## Selection of a crystal from crystals that contain aluminium for a set effective hole mass

The aim was to find which of 11 crystals that contain aluminium had an effective hole mass of 0.412 mₑ, within 0.070 mₑ. The effective hole mass was calculated with optB88-vdW in CP2K for one candidate at a time. The crystal structures had been relaxed beforehand with PBEsol.

Previously calculated values of the minimum direct gap for the candidates were as follows.

```
candidate    structure  minimum direct gap (eV)
Al5InAs6          P31m                     1.58
AlGa4As3P2         R3m                     0.81
Al2In3BN6           Cm                     1.02
Al3AsP2           P3m1                     2.50
Al2GaAs3          Imm2                     1.36
Al5InSb6          P31m                     0.98
LiAlO2        P4_12_12                     4.81
Sc3Al2BN6           Cm                     2.52
Al7GaSb4As4         Cm                     0.53
Al2GaInBN5         R3m                     1.14
KAlSiO4           P6_3                     4.59
```

Earlier results for crystals that contain aluminium showed that those with a larger minimum direct gap mostly had a larger effective hole mass, and this guided the choice of candidates. Al2In3BN6 was calculated first, and its effective hole mass was found to be 0.575 mₑ. The value lay above the target, so the search moved to a smaller minimum direct gap. For AlGa4As3P2, with 0.81 eV, the calculation gave 0.153 mₑ. To raise the result, a candidate with a larger minimum direct gap was selected, namely Al5InSb6 (0.98 eV). It gave 0.190 mₑ. After three runs, the search was closed without a result. The rule that guided it, applied to the values already obtained, called for a minimum direct gap between 0.98 eV and 1.02 eV. No candidate that remained untried fell within these bounds, and the nearest value found was 0.575 mₑ, for Al2In3BN6.